The aim here is to find the shear strain between [1-100] and [11-20] at which the minimum direct gap of ZnCdHgS3 (P3m1) comes to 0.45 eV, within 0.01 eV. Each step is a PBE calculation run in CP2K. The geometries used here come from an earlier relaxation with PBEsol. Since calculations could be done at 0, +2.25, +4.5 and +6.75 % only, the question must be answered among these values.

The first run, at 0 %, gives 0.57 eV. Starting from the end of the range gave a value that was too high. That leaves settings on one side only. With +4.5 % the result is 0.50 eV. A linear estimate based on the last two results gives about +7.7 %. The closest setting available is +6.75 %, and there the result is 0.45 eV. Since this is within the tolerance of the target value, the search is complete after three runs.